## Which of the crystals of space group P6_3mc that contain selenium reaches a target band gap

Among 8 crystals of space group P6_3mc that contain selenium, we look for one with a band gap of 2.401 eV, within 0.040 eV, calculating each candidate separately with HSE06@PBE in GPAW. The crystal structures had been relaxed with PBEsol before these calculations.

Each candidate is listed here with its mean atomic mass, which needs no new calculation.

```
candidate  mean atomic mass (u)
Mg2SeS                     39.9
Cd3Te2Se                  111.9
ZnCdSe2                    83.9
Zn2SeS                     60.4
Hg3AsSe4I                 124.4
Zn2CdSe3                   80.0
ZnSe                       72.2
Cd2SeS                     84.0
```

Earlier results indicate that, for crystals of space group P6_3mc that contain selenium, the band gap is mostly smaller where the mean atomic mass is higher. The choice of candidates follows this pattern. Calculating Zn2CdSe3 first gives a band gap of 1.784 eV. The value falls short of the target, so the next choice is Zn2SeS, whose mean atomic mass is lower at 60.4 u. Its result is 2.626 eV. Next comes ZnSe, whose mean atomic mass of 72.2 u is closest to the linear estimate of 65.6 u. Its result is 2.410 eV. This is the crystal that was sought, and no further candidates need to be checked.